The band gap of CdZnS2 (P-4m2) is calculated at several values of share of S replaced by Se with HSE06@PBE in GPAW, until it reaches 2.11 eV to within 0.04 eV. The crystal structures were relaxed beforehand with PBEsol. Results can only be obtained for 0, 25, 50, 75 and 100 %.

The first run, at 25 %, gives 2.23 eV. This is too high, and a single run does not show which way to move, so a second run is made at 0 %. It gives 2.51 eV. This moved away from the target. A run on the other side, at 50 %, gives 2.10 eV. This meets the target within the tolerance, so the search is complete after three runs.